The question is which biaxial strain in the (001) plane brings the minimum direct gap of Al4AsP3 (I-42m) to 1.409 eV, within 0.004 eV. Calculations with PBEsol in Quantum ESPRESSO answer it. The available settings are -1, -0.5, 0, +0.5 and +1 %. No others can be run.

Run one is at 0 %. It gives 1.399 eV. The result lies below the target. With one point, the trend is unknown. The next run, at -1 %, gives 1.417 eV. A straight line through the last two runs reaches the target near -0.56 %. The nearest available setting is -0.5 %. It gives 1.408 eV. The value falls inside the tolerance. The search took three runs in all.

Below is the full list of runs, from first to last.

```json
[
  {"strain (%)": 0, "minimum direct gap (eV)": 1.399},
  {"strain (%)": -1, "minimum direct gap (eV)": 1.417},
  {"strain (%)": -0.5, "minimum direct gap (eV)": 1.408}
]
```